### Finding one of the crystals of space group Cc with the wanted band gap

The question for this part of the work was which of 15 crystals of space group Cc reaches a band gap of 3.29 eV, within 0.10 eV. We answered it with PBEsol calculations in GPAW, one candidate after another. Before these calculations, the crystal structures had been relaxed with PBE.

For each candidate we already had the mean atomic mass, as shown in the following table.

```
candidate  mean atomic mass (u)
AlGa2N3                      35
Cu2SnTe3                    105
ZrSiN2O                      33
SiGeN2O                      29
GaCuAsCl                     61
HfSi2N4                      42
Mg2VInO6                     31
Zn3BeTe4                     89
Si2GeN4                      26
Cu2SnO3                      49
Hf2N2O                       80
NbSbO5                       42
Ge2CSO                       41
HfSiN2O                      50
Ga3As2P                      65
```

Within crystals of space group Cc, earlier results show the mean atomic mass and the band gap moving in opposite directions for the most part, with a higher mean atomic mass mostly meaning a smaller band gap, and this informed the order of the search. The search opened with Cu2SnO3, which gave 0.20 eV. With the value below the target, we moved to Si2GeN4, whose mean atomic mass of 26 u is lower, and found 3.20 eV. That matches the target of 3.29 eV, and the search was complete.